We search 14 crystals that contain tin for a Fermi velocity of 5.1 ×10⁵ m/s within 0.2 ×10⁵ m/s, running LDA in GPAW on one candidate after another. The crystal structures come from an earlier relaxation with rev-vdW-DF2.

The mean atomic mass is known beforehand for each candidate:

| candidate | mean atomic mass (u) |
|---|---|
| ZnSnSe2 (P4mm) | 86 |
| CdSnBiSb (Pmm2) | 140 |
| CdSnTe2 (P4mm) | 122 |
| SnPbSbF (Amm2) | 117 |
| SnPbNF (Pmm2) | 90 |
| SnPbSbCl (Amm2) | 121 |
| SiSn2C (P-6m2) | 69 |
| CdSnTeSe (R3m) | 109 |
| HgSnTeSe (R3m) | 131 |
| ZnSnTe2 (P4mm) | 110 |
| SiSnPbC (Pmm2) | 92 |
| ZnSnN2 (P-6m2) | 53 |
| SnTeSe (P3m1) | 108 |
| SnPbSbH (Amm2) | 112 |

Among crystals that contain tin, those with a higher mean atomic mass mostly have a higher Fermi velocity, according to earlier results. We use this to choose the next candidate.

The first candidate is CdSnBiSb, with a Fermi velocity of 6.9 ×10⁵ m/s.

The result exceeds the target. We move to a lower mean atomic mass and take SnPbSbF (117 u), which yields 6.2 ×10⁵ m/s.

From the last two results, a linear estimate gives a mean atomic mass of about 81 u. The closest candidate left is ZnSnSe2 (86 u), which gives 5.0 ×10⁵ m/s.

The result lies within the tolerance, so this is the crystal we look for, found after three runs.